Which of 11 crystals of three elements has a volume per atom of 12.0 Å³, within 0.5 Å³? The candidates were calculated one at a time with PBEsol in the unnamed code to answer this. Each candidate's mean atomic mass, available before the search, appears in the table below.

| candidate | mean atomic mass (u) |
|---|---|
| MgZn4S5 (R3m) | 44.61 |
| SrAl2Ga2 (P-3m1) | 56.21 |
| Al2HgSn (Cm) | 93.32 |
| Zr2Pb3Se7 (I4/mmm) | 113.07 |
| TiMoN2 (P4/mmm) | 42.96 |
| TiRuGe (P-62m) | 73.86 |
| Ru2TeSe3 (P2_1) | 94.44 |
| LiNb2O5 (Cmmm) | 34.09 |
| BiVO4 (I4_1/a) | 53.99 |
| InNi2Au (P4/mmm) | 107.29 |
| Cu6RhIr (P-6m2) | 84.55 |

For crystals of three elements, previous results indicate that the volume per atom is mostly larger when the mean atomic mass is higher, and the search made use of this.

Starting with Zr2Pb3Se7, the calculation yields 27.6 Å³. To bring the value down, the search moves to a lower mean atomic mass and takes LiNb2O5 (34.09 u), which gives 12.0 Å³. This crystal meets the target within the tolerance and ends the search.